At which share of Al replaced by Ga does Al2SeS (single layer) have a lattice parameter a of 3.7180 Å? Tolerance 0.0020 Å. Runs use PBE in the unnamed plane-wave code. The available settings are 0, 33.3, 50, 83.3 and 100 %. Nothing in between can be run.

Run 1, at 33.3 %, gives 3.6976 Å. Too low. Probe at 50 % to find the direction. It gives 3.7058 Å. From a straight line through the last two results: about 75 %. Nearest setting, 83.3 %, gives 3.7166 Å. This meets the target of 3.7180 Å. Done after three runs.

Run list, oldest first:

| share replaced (%) | a (Å) |
|---|---|
| 33.3 | 3.6976 |
| 50 | 3.7058 |
| 83.3 | 3.7166 |